### Search for a wanted elastic constant C11 among crystals that contain antimony

Out of 12 crystals that contain antimony, one with an elastic constant C11 of 102.1 GPa is wanted, within 3.0 GPa. The elastic constant C11 of each candidate is calculated separately, with PBE+D3(BJ) in VASP 6.6.1.

The following table gives the formation energy of the candidates, based on earlier calculations.

```json
[
  {"candidate": "Al4Sb3As (P-43m)", "formation energy (eV/atom)": -0.14},
  {"candidate": "AlSb (wurtzite)", "formation energy (eV/atom)": -0.07},
  {"candidate": "BiSbBr6 (R3)", "formation energy (eV/atom)": -0.90},
  {"candidate": "SbI3 (P-31m)", "formation energy (eV/atom)": -0.67},
  {"candidate": "BiSbI6 (R3)", "formation energy (eV/atom)": -0.73},
  {"candidate": "Sb2I3Cl3 (P31m)", "formation energy (eV/atom)": -0.79},
  {"candidate": "InSbSe3 (R3m)", "formation energy (eV/atom)": -0.39},
  {"candidate": "Sb2Se (P4/nmm)", "formation energy (eV/atom)": 0.07},
  {"candidate": "SbAsSe3 (R3m)", "formation energy (eV/atom)": -0.19},
  {"candidate": "BiSbI6 (P312)", "formation energy (eV/atom)": -0.72},
  {"candidate": "Al3SbAs2 (I-4m2)", "formation energy (eV/atom)": -0.28},
  {"candidate": "BiSbSe3 (R3m)", "formation energy (eV/atom)": -0.33}
]
```

Since earlier results for crystals that contain antimony mostly pair a higher formation energy with a higher elastic constant C11, the formation energy of each candidate serves as a guide to its elastic constant C11.

We start with SbI3, which gives 27.7 GPa. That is too low. A candidate with a higher formation energy is needed, so AlSb (−0.07 eV/atom) comes next and gives 96.5 GPa. From the last two results, a straight line reaches the target at a formation energy of roughly −0.02 eV/atom. The remaining candidate closest to this is Sb2Se, at 0.07 eV/atom, and it gives 100.9 GPa. This crystal meets the requirement, and the search ends here.